The task is to find, among 12 crystals that contain scandium, a crystal with a density of 5.323 g/cm³, within 0.080 g/cm³. Each candidate is calculated in turn with PET-MAD-S 1.6+D3(BJ) in UPET 0.3.1. Below, each candidate is listed with its mean atomic mass, which we already know.

| candidate | mean atomic mass (u) |
|---|---|
| YSc2InN4 (R-3m) | 43.7 |
| ScB5N6 (R32) | 15.3 |
| ScAlInN3 (Imm2) | 38.1 |
| Y2ScInN4 (I-4m2) | 49.2 |
| Sc2Al2InN5 (C2/m) | 32.9 |
| ScAlN2 (P4/mmm) | 25.0 |
| ScTaO4 (P-4m2) | 48.3 |
| YSc3Al2N6 (Pmm2) | 30.1 |
| ScSbTe2Se (R3m) | 100.2 |
| ScSbI6 (R3) | 116.0 |
| YSc2Ga2N5 (Imm2) | 38.8 |
| ScAuI4 (C2/m) | 124.9 |

In earlier results for crystals that contain scandium, mean atomic mass and density mostly rise together: a higher mean atomic mass tends to mean a higher density. First up is ScSbTe2Se. Its density is 5.744 g/cm³. Since the result is above the target, we pick a crystal with a lower mean atomic mass, namely Y2ScInN4 (49.2 u). It gives 6.164 g/cm³. Against expectation, Y2ScInN4 ends up further from the target. The mean atomic mass is only part of the picture, and the search continues. We need to come down, so we try a lower mean atomic mass: ScAlN2 at 25.0 u, which gives 4.220 g/cm³. A straight line through the last two results puts the target at a mean atomic mass of about 38.7 u. Of the crystals left, YSc2Ga2N5 comes nearest, at 38.8 u, and gives 5.722 g/cm³. Drawing a straight line through the two latest results suggests a mean atomic mass of about 35.1 u. The closest remaining candidate is Sc2Al2InN5 (32.9 u), which gives 5.341 g/cm³. That matches the target of 5.323 g/cm³, so this is the crystal we were looking for, found after five runs.